## Which pressure gives MoSnS4 (Imma) the wanted lattice parameter c

The goal is the pressure that brings the lattice parameter c of MoSnS4 (Imma) to 10.49 Å, with a tolerance of 0.01 Å. The runs use WC in SIESTA. Our setup supports runs at 0, 0.5, 1 and 1.5 GPa only.

The first run, at 0 GPa, gives 10.66 Å.

The current result is too high, and pressure usually shortens the lattice parameters. The next run therefore uses 1 GPa and yields 10.54 Å.

A straight line through the last two runs reaches the target at about 1.42 GPa. The nearest available setting is 1.5 GPa, which gives 10.49 Å.

This value falls within the tolerance, and the search concludes.